**The volume per atom of ZnS (R3m) as a function of biaxial strain in the (0001) plane: locating the target**

For ZnS (R3m), we are looking for the biaxial strain in the (0001) plane that gives a volume per atom of 19.24 Å³ within 0.03 Å³. Each run is a PET-OMAD-S calculation in UPET. For now, the set of settings we can run is limited to -0.8, 0, +0.8 and +1.6 %.

First up is the run at −0.8 %, which gives 19.01 Å³.
Our current value is too low, and stretching a crystal usually gives it more volume. That tells us which side to search, so the next setting was +0.8 %, giving 19.45 Å³.
The linear estimate from the two most recent runs is about +0.04 %, so we went to the nearest available setting, 0 %. That gives 19.23 Å³.
That is within the tolerance, so the search ends here after three runs.

For reference, the full set of runs follows in the order they were carried out.

| strain (%) | volume per atom (Å³) |
|---|---|
| −0.8 | 19.01 |
| 0.8 | 19.45 |
| 0 | 19.23 |